This section looks for a crystal among 13 crystals of space group Amm2 whose shear modulus is 176.50 GPa, within 4.00 GPa. Candidates are calculated one after another with MACE-MPA-0 in MACE 0.3.16.

For each candidate, the volume per atom is already known from earlier calculations:

```
candidate	volume per atom (Å³)
CaZnCd2O4	16.0
Hf3CoRu2As3	15.9
TiNbSi4	14.6
Pd5PtGe3	15.6
TaNb4N5	10.9
Ni2AuSn	15.2
AlGaIn2Sb3As	31.4
Zn2Cu4GeSnSe8	23.3
CoNi3Pd2	12.6
Hf3Ti3Al2Pt	18.6
Ge3SnPb3C	27.6
MnAl2Re3	13.8
Ni3PdSi4	12.2
```

Earlier results for crystals of space group Amm2 show that those with a larger volume per atom mostly have a lower shear modulus. This guides the choice of candidates.

A first calculation for Ni3PdSi4 yields a shear modulus of 62.25 GPa. With the result too low, TaNb4N5 follows, having a smaller volume per atom of 10.9 Å³. It gives 174.80 GPa. The search ends here, since this crystal meets the target of 176.50 GPa.